# Adjusting the density of OsP2 (Pnnm) by varying the strain along [010] under uniaxial stress

For OsP2 (Pnnm), the strain along [010] under uniaxial stress is to be found at which the density comes to 9.38 g/cm³ ± 0.01 g/cm³. Each setting is calculated with PBE in VASP. The possible settings for a run are limited to -0.8, 0, +0.8 and +1.6 %, so the answer has to be found among these values.

At 0 %, the starting point, the calculation gives 9.33 g/cm³.

The present result is too low, and stretching a crystal usually lowers its density. This points to -0.8 % as the next setting. There the value comes out at 9.38 g/cm³.

The deviation from the target is now within the tolerance. The search therefore ends after two runs.